### Search for a given electronic permittivity in crystals of four elements

Which of 12 crystals of four elements reaches an electronic permittivity of 2.8, within 0.2? PBEsol calculations in Quantum ESPRESSO 7.5 test one candidate at a time. The structures were relaxed beforehand with PBE, a different method.

The table lists the band gap of each candidate, as known from earlier calculations.

| candidate | band gap (eV) |
|---|---|
| Cs2Rb2BrCl3 (P4mm) | 4.4 |
| NaTiTlF6 (F-43m) | 3.8 |
| CsCaBrCl2 (P4/mmm) | 4.7 |
| CdHSeCl (P6_3mc) | 1.6 |
| KAgSiF6 (F-43m) | 3.2 |
| KNaTiF6 (F-43m) | 4.8 |
| CdHClO (P6_3mc) | 2.3 |
| RbKHgO2 (I4mm) | 2.0 |
| BaSrTi2O6 (I4mm) | 1.8 |
| CsRbGeF6 (F-43m) | 5.9 |
| AlGaIn2O6 (P-6m2) | 1.5 |
| YScGaN3 (P3m1) | 0.8 |

Since a larger band gap has mostly meant a lower electronic permittivity for crystals of four elements in earlier results, the next candidate is picked by its band gap.

First up is YScGaN3, at 9.9. This is too high. The next candidate should have a larger band gap. CsRbGeF6, at 5.9 eV, gives 2.0. A straight line through the two latest results reaches the target at a band gap of about 5.4 eV. Next is KNaTiF6, the closest left at 4.8 eV, giving 2.1. The result is too low. Next comes Cs2Rb2BrCl3, whose band gap is smaller (4.4 eV). It gives 2.8. That matches the target of 2.8, so this is the crystal sought, found after four runs.